Here it is shown how the biaxial strain in the (001) plane can be found at which the minimum direct gap of KNbO3 (cubic perovskite) equals 2.767 eV to within 0.005 eV. Each run is a calculation with LAK in VASP. For this question, the settings at which runs can be carried out are -2, -1, 0, +1 and +2 %, and no others.

At 0 %, the first run gives 2.737 eV. So far the value is too low. One run is not enough to show which way to go, so the calculation is repeated at +2 %, giving 2.608 eV. The result is further from the target than before, which shows that the wrong direction was chosen. A run at −2 %, on the other side, gives 2.778 eV. Since the target falls between the values found at −2 % and 0 %, a setting between them is chosen next: −1 %. This gives 2.766 eV. The required accuracy has been reached, and the search is finished with four runs.

A complete list of the runs, in the order in which they were made, is given below.

```
strain (%)  minimum direct gap (eV)
0                             2.737
2                             2.608
−2                            2.778
−1                            2.766
```